I searched for the pressure at which the lattice parameter b of HfTi2Pb3O9 (Cmmm) comes to 16.719 Å, with a tolerance of 0.020 Å, running PBEsol in the unnamed code. The only settings I can do runs at are 0, 3, 6 and 12 GPa.

At 3 GPa the first calculation gives 16.803 Å. The current value is too high. I went to 12 GPa because pressure usually shortens the lattice parameters, and that run returned 16.560 Å. A straight line through the last two runs reaches the target at about 6.1 GPa. The nearest setting I can use is 6 GPa, which gives 16.715 Å. That meets the target within the tolerance, after three runs.